Goal: the biaxial strain in the (001) plane that brings the mean nearest-neighbour distance of Al2AsP (Cm) to 2.424 Å, within 0.002 Å. Each run is a calculation with PBE in GPAW. For reference, the settings that can be run are -1.6, -0.8, 0, +0.8 and +1.6 %. Values in between cannot be computed directly.

I start at 0 %, which gives 2.411 Å.

So far the result is too low. It is known that stretching a crystal usually moves its atoms apart. That points to +0.8 % as the next setting, and it gives 2.418 Å.

From the last two runs, a linear estimate gives +1.49 %. The closest setting available is +1.6 %, and it gives 2.423 Å.

The result is within the tolerance, so no further runs are needed. The search took three runs in total.